We have 12 single layers that contain sulfur, and we want the one whose electron affinity comes to 4.109 eV, give or take 0.100 eV. Each candidate gets its own PBE calculation in the unnamed plane-wave code. We start from what earlier calculations tell us about the band gap of each candidate:

```
candidate,band gap (eV)
Si2Se3S,2.794
ZrSnSe2S2,0.000
ZrSnS4,0.312
ZnAu2SiS4,1.673
Bi2Sb2Te3SeS2,0.636
HfSn2SeS5,0.578
TiW2Se5S,0.474
Mo3Se2S4,1.582
Hf2SeS3,0.927
Zr2PtSe3S3,0.740
CoC2S2N2,0.000
TiSn3SeS7,0.527
```

For single layers that contain sulfur, earlier results suggest that a larger band gap mostly goes with a smaller electron affinity. That tells us which candidate to try. The first candidate is Zr2PtSe3S3, which gives 4.879 eV. Too high. Mo3Se2S4, whose band gap is 1.582 eV, is larger in band gap and gives 4.104 eV. That settles it: this is the crystal we were looking for, found after two runs.